### Finding the share of Mg replaced by Cd at which MgCu2 (I4_1/amd) reaches a target volume per atom

At which share of Mg replaced by Cd does the volume per atom of MgCu2 (I4_1/amd) reach 14.167 Å³, within 0.010 Å³? Calculations with PBEsol in VASP should answer this. Keep in mind that runs are restricted to 0, 25, 50, 75 and 100 %.

The first run, at 0 %, gives 13.939 Å³. Too low on the first run, at the edge of the range. Only one direction is left to search. With 25 %, the result is 13.958 Å³. The last step helped but fell short, so we go on to 50 %, which gives 13.978 Å³. That step went the right way but not far enough, so the next run is further on, at 75 %. It gives 14.071 Å³. The direction is right but the step was too short. Going further, to 100 %, gives 14.161 Å³. Close enough to the target of 14.167 Å³. The search ends after five runs.